Search over pressure for the lattice parameter c of Li2Mn3GaO8 (R-3m)

At which pressure does Li2Mn3GaO8 (R-3m) have a lattice parameter c of 14.078 Å, within 0.020 Å? To be answered by r2SCAN calculations in VASP. Runs are available only at 0, 4, 8, 12 and 16 GPa.

Start at 4 GPa. Result: 14.218 Å. Because pressure usually shortens the lattice parameters, a value that is too high calls for a step toward 8 GPa. Run at 8 GPa: 14.119 Å.

Continue further, to 12 GPa: 14.024 Å. The two neighbouring settings 8 GPa and 12 GPa bracket the target of 14.078 Å, yet both results are outside the tolerance, so the search stops here. Nearest result: 14.119 Å, for 8 GPa. Linear estimate of where the target would be reached: 9.7 GPa.

The runs so far are listed below in chronological order.

| pressure (GPa) | c (Å) |
|---|---|
| 4 | 14.218 |
| 8 | 14.119 |
| 12 | 14.024 |